Among 12 crystals of space group Cm, one with a minimum optical phonon frequency of 19 cm⁻¹ within 4 cm⁻¹ is sought. The calculations use SevenNet-0 in SevenNet 0.13.0, one candidate at a time.

Each candidate's bulk modulus, taken from earlier calculations, appears in the following table.

```
candidate	bulk modulus (GPa)
HfTa5Si3C3	197.16
Al6SbAsP4	79.65
ZrTa5Si3C3	194.75
In6Sb2AsP3	41.13
LuGaO3	47.78
Al5Cu4Ag	103.40
Fe2CoNiB2	200.75
Cd7Te4Se2S	36.12
Fe2CoPdB2	222.69
Hg2SeS	44.53
Fe2CoPtB2	226.04
Ga4InSb4P	42.93
```

Guiding the choice is a rule from earlier results for crystals of space group Cm: a higher bulk modulus mostly comes with a higher minimum optical phonon frequency. The first candidate is Fe2CoNiB2, with a minimum optical phonon frequency of 144 cm⁻¹. Too high. Next is Cd7Te4Se2S, whose bulk modulus of 36.12 GPa is lower, with a result of 21 cm⁻¹. Here the result is within the tolerance around the target 19 cm⁻¹, so this is the crystal sought.